Goal: a volume per atom of 19.96 Å³ for AlInCu2S4 (I-4), within 0.03 Å³, by adjusting the biaxial strain in the (001) plane. Calculations: PBE+D3(BJ), SIESTA. Runs are possible at -2, -1, 0, +1 and +2 % and at no other settings.

I started at −1 %, which gives 19.61 Å³. The result so far is too low. Since stretching a crystal usually gives it more volume, I moved to +1 %, which gives 19.87 Å³. From a linear estimate over the last two runs, the target should be near +1.7 %. The nearest setting I can use is +2 %: 19.98 Å³. This lies within the tolerance, which ends the search after three runs.